At what strain along [010] under uniaxial stress does NbVW2 (P2/m) arrive at a uniaxial stress of -2.2 GPa, give or take 0.3 GPa? The search below answers this with SevenNet-l3i5 calculations in SevenNet. Because runs can only be performed at -2.4, -1.2, +1.2 and +2.4 %, the question comes down to choosing among these settings.

A first calculation at -1.2 % yields -1.5 GPa.

So far the result is too high. Physics offers a guide here: more stretching needs more tensile stress. Following that hint, the next run uses -2.4 % and yields -2.8 GPa.

The search closes without a match. The target of -2.2 GPa lies between the results for -2.4 % and -1.2 %, two adjacent settings, but both miss by more than the tolerance allows. Of the pair, -2.4 % comes nearest with -2.8 GPa. Interpolating linearly between them puts the target at about -1.8 %.